**Matching a set ionisation energy within films that contain silicon**

The search covers 8 films that contain silicon and seeks an ionisation energy of 8.45 eV, within 0.20 eV, using LDA in Quantum ESPRESSO 7.5 for one candidate after another. The calculations use crystal structures relaxed beforehand with another method, PBEsol. Earlier calculations provide the band gap of every candidate. The table shows these values.

| candidate | crystal structure | film | band gap (eV) |
|---|---|---|---|
| SiGe3H(010) | – | 13 Å, H-capped, H at the surface | 0.235 |
| SiO2(0001) | P3_221 | 5.5 Å | 3.375 |
| SiGeSn(100) | C2/m | 18.6 Å, H-capped | 0.179 |
| NaSi2N3(110) | Cmc2_1 | 4.8 Å | 2.820 |
| SiGeO4(110) | I4_1md | 6.5 Å | 2.953 |
| Al2Si2O7(001) | – | 9 Å, Al at the surface | 4.730 |
| TiSiC2(11-20) | P6_3mc | 8.1 Å | 0.598 |
| SiGe2(11-20) | P3m1 | 7.9 Å, H-capped | 1.147 |

For films that contain silicon, earlier results link a larger band gap to a higher ionisation energy in most cases. The choice of the next candidate follows this trend.

The search starts with SiGe3H(010), whose ionisation energy comes out at 4.42 eV.

That is too low, so the next candidate has a larger band gap: SiO2(0001), with a band gap of 3.375 eV. It gives 8.55 eV.

This matches the target of 8.45 eV, and the search ends after two runs.